Here the question is which of 12 crystals that contain magnesium gives an effective electron mass of 0.226 mₑ. A deviation of 0.010 mₑ is allowed. The effective electron mass is calculated candidate by candidate, using PBEsol in VASP. For each candidate, the minimum direct gap has already been calculated. The values are collected below.

| candidate | minimum direct gap (eV) |
|---|---|
| MgZn3Se4 (Cm) | 1.4 |
| Mg6ZnO7 (C2/m) | 4.0 |
| Mg5Se4S (R3m) | 2.5 |
| Mg2GaAgS4 (Pmn2_1) | 2.2 |
| Mg5Te2Se2S (Imm2) | 2.0 |
| MgZn2BeS4 (R3m) | 2.6 |
| MgZn2O3 (Cc) | 1.5 |
| MgHf2O5 (Cmcm) | 4.8 |
| Mg3HgS4 (P3m1) | 1.2 |
| MgCd4Te5 (R3m) | 0.9 |
| Mg2ZnHg2Te5 (Cm) | 0.7 |
| Ca2Mg4Bi3As (P3m1) | 0.5 |

The choice is guided by earlier results. In crystals that contain magnesium, the minimum direct gap and the effective electron mass mostly rise together. A larger minimum direct gap points to a larger effective electron mass. First comes Mg5Se4S. Its result is 0.200 mₑ. The value is too low. The next crystal, MgZn2BeS4, has a larger minimum direct gap: 2.6 eV. It gives 0.220 mₑ. The search ends here. This crystal is the one sought.